To find out at which biaxial strain in the (001) plane the density of YSc2InN4 (I-4m2) equals 5.938 g/cm³ within 0.009 g/cm³, a series of PBEsol runs was made in the unnamed code. The available runs cover -0.75, 0, +0.75 and +1.5 %, and nothing in between or beyond.

Starting at 0 %, we get 5.878 g/cm³.

So far the result is too low. We know that stretching a crystal usually lowers its density, so the search moves to -0.75 %. That run gives 5.937 g/cm³. It is within the tolerance, so the search is done after two runs.